**Locating a target effective hole mass among crystals of space group R3m**

An effective hole mass of 0.14 mₑ, within 0.02 mₑ, is sought among 13 crystals of space group R3m, calculating the candidates one by one with r2SCAN+rVV10 in the unnamed plane-wave code.

The table below lists the minimum direct gap of every candidate, taken from earlier calculations.

```
candidate   minimum direct gap (eV)
Sc3AlGaN5                     1.927
Sb2Te2S                       0.843
MgCd4Te5                      1.403
AlInP2                        1.947
Al3GaInSb5                    0.488
Si7GeC8                       3.160
Ge4SnTe4Se                    0.693
Be4CdSe2S3                    2.544
Al3GaInP5                     1.743
Mg4CdSe2S3                    2.686
In5As3P2                      0.422
Al3GaInAs5                    0.958
BiSbTe3                       0.486
```

In crystals of space group R3m, as earlier results show, the effective hole mass mostly rises with the minimum direct gap, being larger where the minimum direct gap is larger, and the choice follows this. The calculation for Ge4SnTe4Se, taken first, yields 0.17 mₑ. Since the result lies above the target, the next candidate should have a smaller minimum direct gap. The choice is BiSbTe3 (0.486 eV), giving 0.13 mₑ. The crystal sought is thus found, its value meeting the target of 0.14 mₑ within the tolerance.